Our aim is a mean nearest-neighbour distance of 1.9249 Å for HfTiV2O8 (C222), within 0.0009 Å. The setting to vary is the biaxial strain in the (010) plane, and each run is a CHGNet 0.3.0 calculation in the chgnet package. Runs can be done at -1.5, -1, -0.5 and 0 %, but not at any setting in between or beyond.

We start at -0.5 % and get 1.9373 Å. The value we have is too high, and we know that stretching a crystal usually moves its atoms apart. That points us to -1.5 %. This run gives 1.9252 Å. That falls close enough to 1.9249 Å, and the search is done.